Search among crystals of space group C222 for a specified value of the longitudinal speed of sound

Which of 11 crystals of space group C222 has a longitudinal speed of sound of 7.369 km/s, to within 0.200 km/s, is determined by calculating one candidate after another with PET-OMat-S in UPET 0.3.1. For all candidates, the mean atomic mass is available beforehand. The values are listed below.

```json
[
  {"candidate": "ZnCdHgSe3", "mean atomic mass (u)": 102.55},
  {"candidate": "Al8Cu3Pt", "mean atomic mass (u)": 50.13},
  {"candidate": "Mg3Te2Se", "mean atomic mass (u)": 67.85},
  {"candidate": "AgAuSn8", "mean atomic mass (u)": 125.45},
  {"candidate": "ZnCd3PbTe4Se", "mean atomic mass (u)": 119.92},
  {"candidate": "NbW2Si6", "mean atomic mass (u)": 69.90},
  {"candidate": "HfVMo2O8", "mean atomic mass (u)": 45.78},
  {"candidate": "Al6AsP5", "mean atomic mass (u)": 32.64},
  {"candidate": "NiCuSn8", "mean atomic mass (u)": 107.19},
  {"candidate": "Cr2WSi6", "mean atomic mass (u)": 50.70},
  {"candidate": "MgZnCd3Te4Se", "mean atomic mass (u)": 101.63}
]
```

Among crystals of space group C222, earlier results indicate that the longitudinal speed of sound is mostly lower where the mean atomic mass is higher. This trend was used in selecting candidates.

A first calculation is performed for Al8Cu3Pt and yields a longitudinal speed of sound of 4.892 km/s. As the value falls short of the target, a candidate with a lower mean atomic mass is chosen, namely Al6AsP5 (32.64 u), which yields 7.443 km/s. This is within the tolerance of the target, 7.369 km/s, and this crystal is therefore identified as the one sought. The search ended after two runs.